## Finding the pressure that gives YAl5N6 (P-3m1) the wanted minimum direct gap

We searched for the pressure that brings the minimum direct gap of YAl5N6 (P-3m1) to 1.527 eV within 0.008 eV, calculating each setting with r2SCAN in VASP. Calculations are available only at 0, 4, 8 and 12 GPa, so the answer is limited to these settings.

At 8 GPa, the starting point, the result is 1.509 eV.

Since the value is too low and one run cannot tell which way to go, we checked 0 GPa as well and found 1.592 eV.

Between 0 GPa and 8 GPa the value passes the target, so 4 GPa is chosen next. The result is 1.551 eV.

None of the available settings gives a result within the tolerance of the target. The target, 1.527 eV, sits between the results at the adjacent settings 4 GPa and 8 GPa. The closer one is 8 GPa, at 1.509 eV, and linear interpolation places the target at roughly 6.3 GPa.

The table below lists all runs described above, in the order in which they were made.

```
pressure (GPa),minimum direct gap (eV)
8,1.509
0,1.592
4,1.551
```